At which biaxial strain in the (0001) plane does the mean nearest-neighbour distance of SiGe9 (R3m) reach 2.426 Å, within 0.001 Å? Calculations with r2SCAN in VASP 6.6.1 answer this question. For this search, the permitted settings are -1.5, -1, -0.5 and 0 % and no others.

A first run at 0 % results in 2.440 Å.

It is known that stretching a crystal usually moves its atoms apart. As the current value is too high, the next setting is -0.5 %, and it gives 2.433 Å.

According to a straight line through the last two runs, about -1.00 % should meet the target. The run at -1 %, the closest setting, gives 2.426 Å.

This lies within the tolerance, and the search ends here.